## A search among crystals of space group Imm2 for a target effective hole mass

This section searches 9 crystals of space group Imm2 for one whose effective hole mass equals 0.280 mₑ, allowing a deviation of 0.040 mₑ. Each candidate is calculated separately in FLEUR with WC. The crystal structures used in these calculations had previously been relaxed with PBEsol.

For each candidate, the band gap has been determined in previous calculations, as summarised in the table below.

```
candidate  band gap (eV)
CaHfAl2O6           4.19
ScGaInN3            1.08
AlGaInP3            1.40
YScAlN3             0.49
Sc2AlN3             2.30
YScGaN3             0.89
Al2GaP2N            0.77
GaB2P3              0.37
Al2GaSbP2           0.67
```

As earlier results for crystals of space group Imm2 show, those with a larger band gap mostly have a larger effective hole mass as well, and this relationship informs the order in which candidates are examined.

For YScAlN3, the first crystal considered, the effective hole mass comes out as 0.417 mₑ. To lower the result, a candidate with a smaller band gap is selected, namely GaB2P3 (0.37 eV). It yields 0.278 mₑ. This crystal is therefore the one that was sought, and the search ends after two runs.